Given 12 crystals of space group C2/m that contain oxygen, we look for one whose density equals 4.51 g/cm³ within 0.20 g/cm³, calculating candidates one by one with PET-MAD-S 1.6 in UPET 0.3.1.

The table lists the known mean atomic mass of every candidate.

```
candidate,mean atomic mass (u)
BaW2O6,66.78
SrTaNO2,62.91
Ca2As2O7,31.09
MgZnO2,30.42
Ti3Bi4O12,61.66
NbCoO4,35.97
V2ZnO6,29.25
Mg5CdO6,27.49
GaCo2CuO4,39.39
ZrSiO4,30.55
Si2GeSnO8,31.29
Al2O3,20.39
```

Among crystals of space group C2/m that contain oxygen, a higher mean atomic mass mostly goes with a higher density, according to earlier results. The search uses this rule.

We begin with Ti3Bi4O12 and obtain 7.92 g/cm³.

This result is too high. A crystal with a lower mean atomic mass is tried next. That is Mg5CdO6, with a mean atomic mass of 27.49 u. It gives 4.58 g/cm³.

This is the required crystal. The search took two runs.